## Finding the share of Mg replaced by Be that gives MgTe (wurtzite) a wanted gap between filled and empty levels

We want the gap between filled and empty levels of MgTe (wurtzite) to come to 2.742 eV, within 0.002 eV, by changing the share of Mg replaced by Be. Calculations with OFR2 in VASP show when it does. The structures themselves were relaxed with HSE06, not with the method used for the values. The choice is limited to 0, 4.17, 6.25 and 12.5 %, the only settings at which runs can be made.

We start at 12.5 % and get 2.540 eV. The first result, taken at an end of the range, was too low. That leaves settings on one side only, so we go on with 4.17 %, which yields 2.748 eV. The target lies between the results at 4.17 % and 12.5 %, so we try 6.25 %, which lies between them. It gives 2.742 eV. That is close enough to 2.742 eV, so we stop.